Search among crystals that contain nitrogen for a crystal with a set bulk modulus

It is to be found which of 13 crystals that contain nitrogen reaches a bulk modulus of 187 GPa to within 5 GPa. For this, MACE-MPA-0 calculations in MACE 0.3.16 are run on one candidate at a time. The following table lists the volume per atom of the candidates, taken from earlier calculations.

```
candidate          volume per atom (Å³)
ThN (rock salt)                  17.437
ZrHf2WN4 (P3m1)                  11.414
YScInN3 (Pm)                     13.101
Hf3Al2MoN2 (P3m1)                14.969
Hf3VN4 (Pm-3m)                   11.141
Nb4CrN5 (P-6m2)                  10.583
Hf2InN (P6_3/mmc)                16.800
Al5GaN6 (P31m)                   10.847
Y2ScAlN4 (R-3m)                  12.305
Y2ScInN4 (Cm)                    13.539
LuSc2InN4 (P2/m)                 12.182
Zr4Cr3N7 (C2/m)                  10.730
La3YN (Pm-3m)                    28.586
```

In choosing candidates, use is made of earlier results for crystals that contain nitrogen, in which a lower bulk modulus was mostly found where the volume per atom was larger.

A first calculation was made for Hf3VN4, giving 268 GPa. That is too high, so the next candidate should have a larger volume per atom: ThN, with a volume per atom of 17.437 Å³. It gives 170 GPa. From a straight line through the last two points, the target is expected at a volume per atom of about 16.345 Å³. The run was made for Hf2InN, whose volume per atom of 16.800 Å³ is closest, giving 154 GPa. The result for Hf2InN moved away from the target, against the rule of thumb, so the volume per atom is evidently not all that counts. The search was continued. To bring the result up, a candidate with a smaller volume per atom is needed. The next calculation is for Hf3Al2MoN2, with a volume per atom of 14.969 Å³, and gives 153 GPa. Contrary to the rule of thumb, Hf3Al2MoN2 gave a value further from the target, which shows that the volume per atom does not decide the matter alone. The search was then continued. Since the result was too low, Y2ScAlN4 was chosen next for its smaller volume per atom of 12.305 Å³. A value of 186 GPa was obtained. Since this crystal meets the target, it is taken as the result of the search, which required five runs.